### Strain along [110] under uniaxial stress and the minimum direct gap of ZrO2 (P4_2/nmc)

For ZrO2 (P4_2/nmc), the question is which strain along [110] under uniaxial stress gives a minimum direct gap of 3.977 eV within 0.010 eV. Each run is an LDA calculation in CP2K 2026.2. Calculations are available only at 0, +1, +2 and +3 %.

The first run, at +3 %, gives 3.773 eV.

Because the first run, at the end of the range, gave too low a value, all remaining candidates lie on one side. The next is +1 %, with a result of 3.977 eV. With this run the target of 3.977 eV is reached within the tolerance, after two runs in all.